For HgMo4Pb (C2/m), we searched for the pressure at which the lattice parameter a equals 9.734 Å to within 0.010 Å, using PBEsol as implemented in GPAW 26.7.0. Runs could be performed only at 0, 3, 6 and 12 GPa.

A first run at 6 GPa gives 9.854 Å.

At this point the value is too high. It is known that pressure usually shortens the lattice parameters. Following this, we chose 12 GPa, which gives 9.730 Å. That result lies within the tolerance, so the search stops after two runs.